## A crystal with a target elastic constant C11 among crystals that contain magnesium

I looked for a crystal among 9 crystals that contain magnesium with an elastic constant C11 of 192 GPa within 6 GPa, calculating one candidate at a time with PBE in VASP. The formation energy for each candidate, from earlier calculations:

```
candidate,formation energy (eV/atom)
K2Mg2BiSb (P4mm),-0.5371
Mg2MnIn (Heusler),0.1495
MgZn2CdO4 (P3m1),-1.6004
BaMg2As2 (P-3m1),-0.9480
Mg3HgSeS3 (P3m1),-1.0740
MgO (wurtzite),-2.6594
Mg4Al6SO12 (I-43m),-2.8425
Mg4Se3S (Pm-3m),-1.2723
MgZnO2 (P3m1),-2.0519
```

For crystals that contain magnesium, earlier results show a lower elastic constant C11 mostly in those with a higher formation energy. The search follows this. For Mg4Se3S, the first candidate, the result is 120 GPa. The value is too low, so a lower formation energy is needed. MgO, at -2.6594 eV/atom, gives 192 GPa. That meets the target of 192 GPa, and the search stops after two runs.